# Adjustment of the thickness of a film with (010) faces to reach a chosen band gap for ScAlN2 (Pna2_1)

At what thickness of a film with (010) faces does the band gap of ScAlN2 (Pna2_1) reach 2.501 eV, to within 0.030 eV? This is answered with a series of r2SCAN calculations in the unnamed code. Only the settings 3.4, 6.8, 10.3 and 13.7 Å are available for runs in this workflow.

The first run, at 10.3 Å, gives 3.032 eV. The value is above the target. With only one point, the direction is not yet known, so the next run is at 3.4 Å, giving 2.493 eV. With this value inside the tolerance, the workflow finishes.